## Biaxial strain in the (001) plane and the mean nearest-neighbour distance of CaF2 (fluorite)

At which biaxial strain in the (001) plane does the mean nearest-neighbour distance of CaF2 (fluorite) reach 2.386 Å, within 0.004 Å? r2SCAN calculations in VASP answer this. The answer is limited to the computed settings, which are 0, +1.5, +3 and +4.5 %.

A first calculation at +1.5 % yields 2.378 Å. The value so far is too low. Since stretching a crystal usually moves its atoms apart, the next run uses +3 %, which gives 2.396 Å. The target of 2.386 Å lies between the results for +1.5 % and +3 %, which are neighbouring settings, but neither result is within the tolerance. The closest is +1.5 %, with 2.378 Å. A straight line between the two results reaches the target at about +2.2 %.